The question is which share of Sc replaced by In brings the lattice parameter c of Sc5AlN6 (P2/m) to 7.914 Å, within 0.010 Å. Each run uses PBEsol in VASP. Only the settings 0, 40, 60, 80 and 100 % are available for runs.

The first run, at 80 %, gives 7.855 Å. That is too low, and one run does not show which way to go. A second run at 100 % gives 7.914 Å. The result lies within tolerance, and the search is complete after two runs.